The question is which pressure brings the effective hole mass of NaZnHBr2 (Pmmm) to 0.673 mₑ, within 0.006 mₑ. Each run uses PBEsol in GPAW. Only the settings 0, 5, 10 and 15 GPa are available for runs.

A first calculation at 0 GPa yields 0.796 mₑ.
The first run used the extreme setting and gave a value that is too high, so only settings on one side remain. The next is 5 GPa, which gives 0.756 mₑ.
On a straight line through the last two points, the target lies at about 15.4 GPa. A run at the nearest setting, 15 GPa, gives 0.670 mₑ.
That meets the target of 0.673 mₑ within tolerance. The search stops here, after three runs.